We search for the biaxial strain in the (110) plane that brings the minimum direct gap of KNaTa2O6 (P4/mmm) to 4.837 eV. The tolerance is 0.009 eV. All runs use PBE0@PBE in GPAW. The crystal structures were relaxed beforehand with PBE. Calculations can be done for -2.4, -1.2, 0, +1.2 and +2.4 % and for no other setting.

The first run, at 0 %, gives 4.794 eV. The value is below the target. The direction is not yet known, so a second run follows at -2.4 %. It gives 4.884 eV.

Drawing a straight line through the last two results gives about -1.1 %. The nearest setting we can use is -1.2 %. There the value is 4.839 eV. The tolerance is met, so the search ends. It took three runs in total.

The runs appear below in the order in which they were carried out.

| strain (%) | minimum direct gap (eV) |
|---|---|
| 0 | 4.794 |
| -2.4 | 4.884 |
| -1.2 | 4.839 |